This section determines the biaxial strain in the (0001) plane at which the density of ZrTiN2 (R-3m) reaches 6.62 g/cm³, within 0.01 g/cm³, using PBEsol calculations in VASP. Calculations are available only at the settings -1.6, -0.8, 0, +0.8 and +1.6 %.

The opening run is made at 0 % and gives 6.56 g/cm³. The value obtained so far is too low. Since stretching a crystal usually lowers its density, the next run uses -1.6 %, which gives 6.68 g/cm³. By a linear estimate through the last two points, the target lies at about -0.80 %. The next run therefore uses -0.8 % and gives 6.62 g/cm³. The target of 6.62 g/cm³ is thereby met within the tolerance, and the search ends after three runs.

In the order in which they were performed, the runs are as follows.

```
strain (%)  density (g/cm³)
0                      6.56
-1.6                   6.68
-0.8                   6.62
```